The task: find, among 11 crystals that contain silver, one with a density of 12.5 g/cm³, to within 0.2 g/cm³. Each candidate is calculated separately with r2SCAN in the unnamed plane-wave code. Each candidate has a known mean atomic mass, as follows:

| candidate | structure | mean atomic mass (u) |
|---|---|---|
| Ag3Au | P6_3/mmc | 130.1 |
| AlCu2AgTe4 | I-42m | 96.5 |
| Al8AgAu4Pt3 | P1 | 106.1 |
| In2CuAg | Pmmm | 100.3 |
| Al3AgPtRh | P4mm | 81.1 |
| Zn3Ag3Si2 | Pmm2 | 72.0 |
| Ag2HgGeSe4 | I-42m | 100.6 |
| GaAgSe2 | P3m1 | 83.9 |
| TaNbAg2O6 | R-3 | 58.6 |
| Ag3Sn | Pmmn | 110.6 |
| Al3NiAg | P3m1 | 49.5 |

In crystals that contain silver, mean atomic mass and density mostly rise together: a higher mean atomic mass goes with a higher density. Earlier results show this, and we use it here.

We start with Ag3Sn. The result is 9.8 g/cm³. Too low. We move to a higher mean atomic mass and pick Ag3Au, whose mean atomic mass is 130.1 u. This gives 12.4 g/cm³. So the search ends with this crystal, close enough to 12.5 g/cm³.